A search over crystals of two elements for a chosen value of band gap

Our task is to find, among 13 crystals of two elements, a crystal whose band gap is 5.89 eV, within 0.30 eV. Each candidate is calculated in turn with HSE06, using VASP 6.6.1. Before these calculations, the structures were relaxed with a different method, rev-vdW-DF2.

For every candidate the mean atomic mass is known beforehand, and we list it below.

```json
[
  {"candidate": "SrBr2", "structure": "rutile", "mean atomic mass (u)": 82},
  {"candidate": "SiC", "structure": "P-6m2", "mean atomic mass (u)": 20},
  {"candidate": "MgO", "structure": "rock salt", "mean atomic mass (u)": 20},
  {"candidate": "WS2", "structure": "P6_3mc", "mean atomic mass (u)": 83},
  {"candidate": "SnO", "structure": "Pmn2_1", "mean atomic mass (u)": 67},
  {"candidate": "SiC", "structure": "wurtzite", "mean atomic mass (u)": 20},
  {"candidate": "HfSe2", "structure": "CdI2 type", "mean atomic mass (u)": 112},
  {"candidate": "MgCl2", "structure": "R-3m", "mean atomic mass (u)": 32},
  {"candidate": "SnO", "structure": "zinc blende", "mean atomic mass (u)": 67},
  {"candidate": "BN", "structure": "P-6m2", "mean atomic mass (u)": 12},
  {"candidate": "FeCl2", "structure": "R-3m", "mean atomic mass (u)": 42},
  {"candidate": "FeBr3", "structure": "R-3", "mean atomic mass (u)": 74},
  {"candidate": "SbS", "structure": "P-3m1", "mean atomic mass (u)": 77}
]
```

We let earlier results for crystals of two elements guide the choice. In those, a higher mean atomic mass mostly came with a smaller band gap. The first candidate is SnO (zinc blende), and its band gap comes out as 0.00 eV. The result is below the target. We therefore try BN, with a lower mean atomic mass of 12 u, and obtain 5.70 eV. We have found it: BN, with 5.70 eV, after two runs.